The question here is the biaxial strain in the (001) plane at which the density of Ca2In (Pnma) comes to 3.476 g/cm³, within 0.010 g/cm³. It is answered by calculations with PBEsol in CP2K 2026.2. Calculations can be done at -2, -1, 0, +1 and +2 % and at no other setting.

A first calculation at −2 % yields 3.559 g/cm³. It is known that stretching a crystal usually lowers its density. With the current value too high, the search continues at 0 %, which yields 3.454 g/cm³.

The target lies between the results at −2 % and 0 %, so the next run is at −1 %, between them. It gives 3.506 g/cm³. The neighbouring settings −1 % and 0 % give results on either side of 3.476 g/cm³, but neither lies within the tolerance. The closer of the two is 0 %, with 3.454 g/cm³. A straight line between the two results reaches 3.476 g/cm³ at about −0.4 %.